The target is a minimum direct gap of 1.453 eV for Al3Ga3AsP5 (Pmm2), with a tolerance of 0.005 eV. We vary the strain along [100] under uniaxial stress and calculate each setting with PBE in Quantum ESPRESSO. Keep in mind that calculations can be run only at -1, -0.5, 0, +0.5 and +1 %, so the answer has to be one of these settings.

The first run, at +0.5 %, gives 1.540 eV. Since the result is too high and the direction is not yet known, a second run follows at -0.5 %, giving 1.493 eV. The last two points, joined by a straight line, suggest about -1.35 %. We take the nearest available setting, -1 %, which gives 1.451 eV. This meets the target of 1.453 eV within the tolerance, so no further runs are needed.